# Searching among films with (001) faces for a prescribed ionisation energy

Which of 14 films with (001) faces has an ionisation energy of 6.632 eV, within 0.100 eV? Calculations with HSE06@PBE in GPAW answer this, one candidate at a time. The crystal structures used here had been relaxed beforehand with PBEsol. The table below gives the band gap of every candidate, taken from earlier calculations.

```
candidate     crystal structure              film  band gap (eV)
SiGeO4(001)             P-42_1m            11.1 Å           2.78
MgZr2O5(001)               Cmcm             5.2 Å           5.06
LiAlO2(001)            P4_12_12             9.4 Å           5.52
RuSe2(001)                 Pa-3            11.9 Å           1.19
ZnO(001)              rock salt            12.8 Å           2.55
PbTe(001)             rock salt            12.9 Å           1.42
SiGe(001)                  C2/c  11.1 Å, H-capped           1.74
Pb2P2S7(001)                 C2            14.6 Å           2.56
Si(001)                 diamond  12.2 Å, H-capped           1.73
ZrO2(001)                P2_1/c             7.8 Å           5.82
ZnWO4(001)                 P2/c             4.9 Å           5.84
RbLiF2(001)                C2/c            11.6 Å           7.08
HfO2(001)              I4_1/amd            13.1 Å           5.42
PbS(001)              rock salt            11.8 Å           1.64
```

Earlier results for films with (001) faces show that those with a larger band gap mostly have a higher ionisation energy as well, and this guides the choice among the candidates. For the first candidate, HfO2(001), the ionisation energy is found to be 7.117 eV. The value is above the target, and the next candidate is therefore MgZr2O5(001), whose band gap of 5.06 eV is smaller. Its result is 6.684 eV. This is the crystal that was sought, and the search ends here.